At which biaxial strain in the (0001) plane does the volume per atom of ScRuGe (P-62m) come to 15.86 Å³? The answer is found by calculations with r2SCAN in VASP 6.6.1. A deviation of up to 0.02 Å³ is accepted. The available settings are limited to -3.6, -2.4, -1.2 and 0 %.

A first calculation is made at 0 %. It returns 16.15 Å³. The current value is too high. It is known that stretching a crystal usually gives it more volume. The search therefore moves to −1.2 %, which gives 15.99 Å³. The linear estimate through the two latest points is −2.2 %. Rounded to an available setting, this is −2.4 %. The calculation there gives 15.85 Å³. The target of 15.86 Å³ is reached within the tolerance. The search stops after three runs.

All runs from this workflow are collected in the following table. They appear in the order of execution.

| strain (%) | volume per atom (Å³) |
|---|---|
| 0 | 16.15 |
| −1.2 | 15.99 |
| −2.4 | 15.85 |